The aim is to find, among 16 crystals that contain fluorine, a crystal whose band gap is 4.55 eV within 0.20 eV. We calculate one candidate after another, using MS2 in VASP. Earlier calculations provide the volume per atom of every candidate. We collect them in the following table.

```json
[
  {"candidate": "SnPbF4 (P4/mmm)", "volume per atom (Å³)": 16.372},
  {"candidate": "CdF2 (fluorite)", "volume per atom (Å³)": 13.181},
  {"candidate": "ZnF2 (rutile)", "volume per atom (Å³)": 11.657},
  {"candidate": "CsRbNa2Be2F8 (P3)", "volume per atom (Å³)": 17.119},
  {"candidate": "Na2NiF6 (Fm-3m)", "volume per atom (Å³)": 11.718},
  {"candidate": "KF (rock salt)", "volume per atom (Å³)": 19.078},
  {"candidate": "RbNaBeF4 (P6_3)", "volume per atom (Å³)": 16.340},
  {"candidate": "K2NiF6 (Fm-3m)", "volume per atom (Å³)": 14.631},
  {"candidate": "SnF2 (fluorite)", "volume per atom (Å³)": 16.092},
  {"candidate": "SrF2 (fluorite)", "volume per atom (Å³)": 16.309},
  {"candidate": "AgF (rock salt)", "volume per atom (Å³)": 14.813},
  {"candidate": "CuBiF4 (R-3m)", "volume per atom (Å³)": 13.906},
  {"candidate": "RbF (rock salt)", "volume per atom (Å³)": 22.656},
  {"candidate": "PbF2 (fluorite)", "volume per atom (Å³)": 16.655},
  {"candidate": "ScF3 (ReO3 type)", "volume per atom (Å³)": 16.638},
  {"candidate": "KNaNiF6 (F-43m)", "volume per atom (Å³)": 13.394}
]
```

Among crystals that contain fluorine, a larger volume per atom has mostly gone together with a larger band gap in earlier results. This helps us decide which candidate to try.

Our first choice is CdF2. Its band gap is 3.29 eV.

Too low, so we move to a larger volume per atom and try K2NiF6 (14.631 Å³). Its result is 2.86 eV.

For K2NiF6 the result moved the wrong way, against the rule of thumb, which shows that the volume per atom does not settle everything. The search continues. To bring the result up, we choose PbF2, whose volume per atom is larger at 16.655 Å³. The calculation gives 4.43 eV.

This is the crystal we were looking for, and the search ends here.